A search over crystals that contain tin for a given band gap

The task is to find, among 10 crystals that contain tin, a crystal with a band gap of 1.74 eV, within 0.07 eV. Candidates are calculated one after another with WC in FLEUR MaX-R8.1. Before the present calculations, all structures were relaxed with PBE. The table below lists the candidates together with their mean atomic mass, which is already known.

```
candidate  structure  mean atomic mass (u)
InAu6Sn       P4/mmm                   177
SiSn3O8         Cmmm                    43
SnSiO4          Cmmm                    35
KLaSn2O6       Fm-3m                    51
SrSnO3        I4/mcm                    51
Ni2RuSn      Heusler                    84
SiGe2Sn          R3m                    73
W3GeSn5         Fmm2                   135
MgSnO3           R-3                    38
LuGaSn          Imma                   121
```

The choice is guided by earlier results for crystals that contain tin, which show that those with a higher mean atomic mass mostly have a smaller band gap.

1. The search opens with InAu6Sn. Its band gap is 0.00 eV.
2. The result falls short of the target. The next candidate therefore has a lower mean atomic mass: Ni2RuSn (84 u), which gives 0.00 eV.
3. Since the value lies below the target, SnSiO4 follows, with its lower mean atomic mass of 35 u. It yields 1.73 eV.

With this value the target of 1.74 eV is met within the tolerance, and this crystal is taken as the one sought.